Which biaxial strain in the (111) plane brings the minimum direct gap of NaBr (rock salt) to 6.433 eV, within 0.010 eV, was established by successive G0W0@LDA calculations with ABINIT 10.8.3. Before the calculations, the structures were relaxed with r2SCAN. Only the settings 0, +1, +2 and +3 % can be examined, as the runs are restricted to these values.

A first run at 0 % produces 6.611 eV.

With the first run placed at one end of the range of settings and its result too high, the remaining candidates all lay on one side, and the following run, at +1 %, gave 6.523 eV.

A linear estimate based on the two most recent runs places the target near +2.0 %, so the next calculation is made at +2 %, the closest available setting. It yields 6.437 eV.

This is close enough to the target of 6.433 eV, and the search ended after three runs.